Using PBEsol in GPAW, we calculate the formation energy of 15 crystals of space group Imm2 that contain selenium one at a time until we find one that reaches -0.4600 eV/atom within 0.0400 eV/atom.

Earlier calculations provide the volume per atom for each of the candidates, and we collect these values in the table that follows.

<table>
<tr><th>candidate</th><th>volume per atom (Å³)</th></tr>
<tr><td>Sn5Te2Se2S</td><td>27.520</td></tr>
<tr><td>Zn5SeS4</td><td>19.781</td></tr>
<tr><td>Mg2CdWSe6</td><td>29.777</td></tr>
<tr><td>GeBi2Te2Se2</td><td>29.976</td></tr>
<tr><td>ZnCd2Te2Se</td><td>29.745</td></tr>
<tr><td>In3BiTe4Se2</td><td>28.346</td></tr>
<tr><td>Lu4Cu4Se7S</td><td>24.650</td></tr>
<tr><td>Mg2Pb3SeS4</td><td>23.137</td></tr>
<tr><td>SnPb2SeS2</td><td>25.798</td></tr>
<tr><td>Sc2GeSeS3</td><td>20.584</td></tr>
<tr><td>GeSb2Te3Se</td><td>29.827</td></tr>
<tr><td>Mg3TeSeS</td><td>26.998</td></tr>
<tr><td>Zn5Te4Se</td><td>26.588</td></tr>
<tr><td>ZnCd4Se3S2</td><td>25.346</td></tr>
<tr><td>ZnHg2Te2Se</td><td>30.218</td></tr>
</table>

Earlier results for crystals of space group Imm2 that contain selenium show that those with a larger volume per atom mostly have a higher formation energy, and this guides our choice among the candidates.

The search opens with ZnCd4Se3S2, whose calculated formation energy is -0.6147 eV/atom. Since the value is too low, the search turns to a larger volume per atom, choosing Zn5Te4Se (26.588 Å³). It gives -0.4459 eV/atom. This crystal thus meets the target of -0.4600 eV/atom within the tolerance, and the search is complete after two runs.